This work finds, by PBEsol calculations with VASP, the strain along [001] under uniaxial stress for which the minimum optical phonon frequency of HfO2 (P4_2/nmc) equals 74.2 cm⁻¹ to within 2.0 cm⁻¹. Within this study, simulations are restricted to -2, -1, 0, +1 and +2 %.

Starting from 0 %, the result is 94.0 cm⁻¹. Above target after one run, the search continues at +1 %, with a result of 83.3 cm⁻¹.

Following a straight line through the latest pair of runs points to roughly +1.9 %. The calculation at +2 % returns 73.1 cm⁻¹. Agreement with the target of 74.2 cm⁻¹ is within the tolerance, which concludes the search after three runs.